Search for a target ionisation energy among films that contain indium

I was looking for one among 10 films that contain indium with an ionisation energy of 5.00 eV, to within 0.03 eV. Each candidate was calculated in turn in SIESTA using WC. The crystal structures had been relaxed with r2SCAN before these calculations.

I started from the band gap values that earlier calculations had produced for the candidates:

```
candidate           crystal structure   film  band gap (eV)
ZnIn4P4S(11-20)                   R3m  8.2 Å          1.403
In3SbAsP(010)                      Cm  8.9 Å          1.068
In5Sb2AsP2(11-20)                 R3m  6.5 Å          0.479
Al3GaIn2As3P3(010)                 Cm  6.1 Å          0.555
GaIn4As5(100)                     I-4  9.5 Å          0.807
In5As4P(11-20)                    R3m  8.6 Å          1.018
In3As2P(100)                     Imm2  8.5 Å          1.081
Sc4InN5(110)                   I4/mmm  6.8 Å          0.937
AlGaInAs3(010)                   Imm2  4.1 Å          1.529
AlInO3(11-20)                     R3c  7.7 Å          1.789
```

Among films that contain indium, earlier results showed band gap and ionisation energy mostly rising together: a larger band gap usually meant a higher ionisation energy. This guided the choice. First I calculated Sc4InN5(110). Its ionisation energy was 3.63 eV. Since the value was too low, I went for AlInO3(11-20), with a larger band gap of 1.789 eV. It came out at 6.55 eV. A linear estimate from the previous two results put the target at a band gap near 1.337 eV. Next was ZnIn4P4S(11-20), whose band gap of 1.403 eV was the closest left, and it came out at 5.25 eV. Too high, so I moved to a smaller band gap and tried In3As2P(100), whose band gap is 1.081 eV. The result was 4.99 eV. The result was within the tolerance, so the search among the crystals ended here after four runs.